Dependence of the band gap of ZnTe (zinc blende) on thickness of a film with (110) faces

At which thickness of a film with (110) faces does the band gap of ZnTe (zinc blende) come to 2.729 eV, within 0.030 eV? The question is addressed by calculations with r2SCAN, carried out in GPAW. Because the runs were restricted to 4.3, 8.6, 12.8 and 17.1 Å, intermediate settings are not considered here.

At 17.1 Å, the initial calculation yields 2.062 eV. Because the opening run at the extreme end of the range already produced a value below the target, the search could move in one direction only. At 8.6 Å the result was 2.338 eV.

The last step moved in the right direction but not far enough. A run further on, at 4.3 Å, gives 2.732 eV. In total three runs were needed, as this result falls within the tolerance.